## Finding the pressure at which Ni3Pt (Cu3Au type) reaches the wanted volume per atom

The task was to find, by calculation with PET-OMat-S in UPET 0.3.1, the pressure at which Ni3Pt (Cu3Au type) has a volume per atom of 11.877 Å³ within 0.020 Å³. Keep in mind that we can run it at 0, 2, 4, 6 and 8 GPa, and at no other setting.

At 0 GPa, the first calculation gave 12.111 Å³.

Up to now the value is too high. It is known that pressure lowers the volume per atom. Following that, the search moves on to 4 GPa, where the result is 11.880 Å³.

This result is close enough to 11.877 Å³, so no further runs are needed. The search took two runs in total.